# The biaxial strain in the (001) plane that gives MgZnO2 (P4/mmm) a chosen volume per atom

The task is to find a biaxial strain in the (001) plane for MgZnO2 (P4/mmm). At that biaxial strain in the (001) plane, the volume per atom should be 10.27 Å³, within 0.02 Å³. Calculations with PBE in CP2K 2026.2 answer this. The settings at which a calculation may be performed are restricted to 0, +1, +2 and +3 %.

A first calculation at 0 % gives 10.04 Å³. So far the result was too low. It is known that stretching a crystal usually gives it more volume. That pointed to +1 % as the next setting. The run gave 10.16 Å³.

A linear estimate puts the target near +1.9 %. The nearest setting available is +2 %. There the result is 10.28 Å³. The target is 10.27 Å³, and this is within the tolerance. We stop here.